**Which of the crystals that contain selenium has the wanted effective hole mass**

We look for a crystal among 10 crystals that contain selenium whose effective hole mass is 0.19 mₑ, to within 0.02 mₑ. Candidates are calculated one by one with r2SCAN+D3(BJ) in VASP. Before these calculations, all structures had been relaxed with PBE+D3(BJ).

We already have the band gap of every candidate from earlier calculations. These values are:

| candidate | structure | band gap (eV) |
|---|---|---|
| Ga3InSe3S | P3m1 | 1.23 |
| Sb4Se5S | Pmn2_1 | 1.02 |
| BiAsTeSe2 | R3m | 0.60 |
| In4Se3S | R3m | 0.62 |
| Bi2Sb2Se3S3 | R3m | 0.51 |
| BiSbTeSe2 | R3m | 0.57 |
| HgPbTeSe | P6_3mc | 0.57 |
| Ga4In4Se5S3 | P3m1 | 1.02 |
| Bi2Se3 | R-3m | 0.40 |
| GaIn3Te2Se2 | P3m1 | 0.39 |

The choice is guided by what earlier results show for crystals that contain selenium: where the band gap is larger, the effective hole mass is mostly larger as well.

The first candidate is Ga4In4Se5S3, whose effective hole mass comes out at 0.30 mₑ. The value is too high, which points to a smaller band gap. The next choice, In4Se3S at 0.62 eV, yields 0.18 mₑ. This crystal is the one the search was for. It took two runs to find it.